Which of 10 crystals that contain bismuth has an effective electron mass of 0.221 mₑ, within 0.030 mₑ? We calculate the effective electron mass one candidate at a time with LDA (VWN) in FLEUR. All calculations start from structures relaxed earlier with PBEsol. For each candidate, the band gap is known from earlier calculations and appears below.

```
candidate	band gap (eV)
KMgBi (P4/nmm)	0.4
GaBiO3 (P6_3/mmc)	1.3
Ba2BiPO6 (Fm-3m)	2.6
Sc2BiIO4 (P4/mmm)	2.0
Ba2BiAsO6 (Fm-3m)	1.5
AlBiO3 (R3m)	2.4
AlBi3O6 (R3)	2.2
Sc2BiBrO4 (P4/mmm)	2.2
Cs2LiBiBr6 (Fm-3m)	2.8
CsBiS2 (R-3m)	1.2
```

We let earlier results for crystals that contain bismuth guide the choice. In those, the ones with a larger band gap mostly have a larger effective electron mass.

Our first calculation is for KMgBi, and it gives an effective electron mass of 0.052 mₑ. With the result below the target, the next choice is CsBiS2, which has a larger band gap of 1.2 eV. Its result is 0.222 mₑ. That matches the target of 0.221 mₑ, so this is the crystal we were looking for, found after two runs.